Which of 13 crystals that contain lithium has a bulk modulus of 28.69 GPa, within 2.00 GPa? The bulk modulus is calculated with SevenNet-l3i5 in SevenNet, one candidate at a time. Earlier calculations give the formation energy for each candidate, as listed below.

| candidate | structure | formation energy (eV/atom) |
|---|---|---|
| LiDy4MnCd2 | R-3m | −0.08 |
| Li2TaNbSe6 | R-3 | −0.78 |
| K2NaLiTa4O12 | Amm2 | −2.65 |
| Li6AsPO8 | P23 | −2.05 |
| LiBSe2 | P3m1 | −0.35 |
| Li4NbZn3O8 | R-3m | −1.80 |
| LiTlAg2 | I4/mmm | −0.12 |
| LiNbSO | Imm2 | −1.60 |
| Li2Lu | cubic Laves | 0.10 |
| NaLi3B4O8 | P1 | −2.34 |
| Sr3LiNbO6 | R-3c | −2.72 |
| LiInSnO4 | Pmc2_1 | −1.72 |
| LiTa2AgO6 | R3 | −2.33 |

For crystals that contain lithium, earlier results indicate that the bulk modulus is mostly lower where the formation energy is higher, which informs the choice of candidate.

1. The search begins with LiBSe2, which gives 48.48 GPa.
2. Li2Lu follows, as its formation energy of 0.10 eV/atom is higher and the last result was too high. The result is 29.99 GPa.

The search is complete, since this crystal's result is within the tolerance.